# Which of the crystals that contain cadmium has the desired formation energy?

Which of 11 crystals that contain cadmium has a formation energy of −2.5592 eV/atom, within 0.0900 eV/atom? To find out, the formation energy is calculated for one candidate at a time with r2SCAN in VASP 6.6.1. From earlier calculations, we know the mean nearest-neighbour distance of each candidate. The values are collected in the table below.

| candidate | structure | mean nearest-neighbour distance (Å) |
|---|---|---|
| Cs2CdSeSO6 | R-3m | 1.97 |
| SrCd2Bi2 | P-3m1 | 3.07 |
| CaMg2CdTe4 | Cm | 2.83 |
| CdTiO3 | I4/mcm | 2.03 |
| Zn3Cd3TeS5 | P3m1 | 2.41 |
| CdAg2SiSe2S2 | C2 | 2.33 |
| CdTiO3 | Pnma | 2.03 |
| Cd4Bi6ICl | C2 | 2.83 |
| CdAu2GeSe4 | Amm2 | 2.50 |
| Cd3SnTe2Se2 | C2/m | 2.89 |
| Cd2CuAg3I8 | C2 | 2.75 |

In earlier results for crystals that contain cadmium, a larger mean nearest-neighbour distance has mostly been accompanied by a higher formation energy. We use this trend to decide which of the candidates to examine.

1. The first candidate is CaMg2CdTe4, and its formation energy comes out as −1.0516 eV/atom.
2. Since the value lies above the target, we turn to a crystal with a smaller mean nearest-neighbour distance, namely CdTiO3 (I4/mcm) with 2.03 Å, and obtain −2.5044 eV/atom.

With that, the search is over, since this crystal matches the target within the tolerance after two runs.